Setting the volume per atom of PbTe (rock salt) through the share of Pb replaced by Hg

The target is a volume per atom of 32.1 Å³ for PbTe (rock salt), with a tolerance of 0.3 Å³. The share of Pb replaced by Hg is varied between runs, each calculated with MS2 in VASP. At settings other than 0, 25, 50, 75 and 100 %, no runs could be done.

The search begins at 0 %, where the result is 33.5 Å³.
The value from the first run is too high, and that run used the extreme setting. Accordingly, the search continues on the one remaining side with 25 %, which gives 31.9 Å³.
With this value the tolerance is met, and the search is complete.
Interpolating between the calculated points, exactly 32.1 Å³ would be reached at about 21.9 %.